Target: an electron affinity of 3.554 eV (tolerance 0.050 eV) for CsGeBr2Cl (Cm), adjusted through the thickness of a film with (010) faces. Method: PBE+D3(BJ), SIESTA. Calculations are available only at 4, 8, 12 and 16 Å.

The first run, at 16 Å, gives 3.676 eV. A value that is too high at the very end of the range leaves only the settings on one side to be tried, and the search accordingly moved to 8 Å, where the result was 3.226 eV. Since the results at 8 Å and 16 Å bracket the target, 12 Å was chosen next. It gives 3.558 eV. This is within the tolerance, and the search ends after three runs.